Finding the biaxial strain in the (0001) plane at which SnPbSeS (R3m) reaches a target density

At what biaxial strain in the (0001) plane is the density of SnPbSeS (R3m) equal to 6.634 g/cm³, within 0.008 g/cm³? We answer with PBE+SOC runs in VASP. The available settings are limited to -1.6, -0.8, 0, +0.8 and +1.6 %.

At 0 %, the first run gives 6.651 g/cm³.

So far the result is too high, and stretching a crystal usually lowers its density. This points to +0.8 %, which gives 6.612 g/cm³. Between 0 % and +0.8 % the result passes 6.634 g/cm³, but no available setting lies within the tolerance. Best: 0 %, giving 6.651 g/cm³. A straight line through the two results gives about +0.35 % for 6.634 g/cm³.